## Finding the strain along [1-100] under uniaxial stress that gives Nb2VN3 (R32) the wanted volume per atom

To find out which strain along [1-100] under uniaxial stress brought the volume per atom of Nb2VN3 (R32) to 10.254 Å³ (within 0.008 Å³), I did a series of calculations in UPET 0.3.1 with PET-MAD-S 1.6. I was limited to runs at 0, +0.8, +1.6 and +2.4 %, so no intermediate settings were tried.

The starting point was +1.6 %, and the run there gave 10.303 Å³. Since stretching a crystal usually gives it more volume and the current value was too high, the next run went to +0.8 %. That run gave 10.253 Å³. Since that was close enough to 10.254 Å³, no further runs were needed. Between the runs, an interpolation put the exact value of 10.254 Å³ at around +0.816 %.